## Which biaxial strain in the (001) plane gives Ba2SrSn3O9 (P4/mmm) the mean nearest-neighbour distance we want?

Using PET-MAD-S 1.6+D3(BJ) in UPET, we search for the biaxial strain in the (001) plane at which the mean nearest-neighbour distance of Ba2SrSn3O9 (P4/mmm) equals 2.192 Å within 0.003 Å. The available runs cover -3, -1.5, 0, +1.5 and +3 %, and no other settings.

Starting at 0 %, we obtain 2.210 Å. At this point the result is too high, and stretching a crystal usually moves its atoms apart. The search therefore continues with -3 %, which yields 2.171 Å. Fitting a straight line through the last two runs gives about -1.4 % for the target. The next run is therefore at -1.5 %, the nearest available setting, and gives 2.193 Å. We are within the tolerance now, so the search stops here after three runs.

All runs so far are summarised below, listed in the order in which they were made.

| strain (%) | mean nearest-neighbour distance (Å) |
|---|---|
| 0 | 2.210 |
| -3 | 2.171 |
| -1.5 | 2.193 |